Which biaxial strain in the (0001) plane brings the density of SiGe3 (P3m1) to 4.709 g/cm³, within 0.008 g/cm³? Tersoff calculations in LAMMPS 22 Jul 2025 give the answer. Calculations can be done at -2.25, -1.5, -0.75 and 0 % and at no other settings.

A first run at 0 % yields 4.655 g/cm³. The current result is too low. This points to -1.5 %, because stretching a crystal usually lowers its density, and the run at -1.5 % gives 4.767 g/cm³. A straight line through the two latest runs hits the target at about -0.72 %. At -0.75 %, the nearest available setting, the result is 4.711 g/cm³. That is close enough to the target of 4.709 g/cm³, and the search stops after three runs.

The runs described above are listed below in the order they were made.

```
strain (%)  density (g/cm³)
0                     4.655
-1.5                  4.767
-0.75                 4.711
```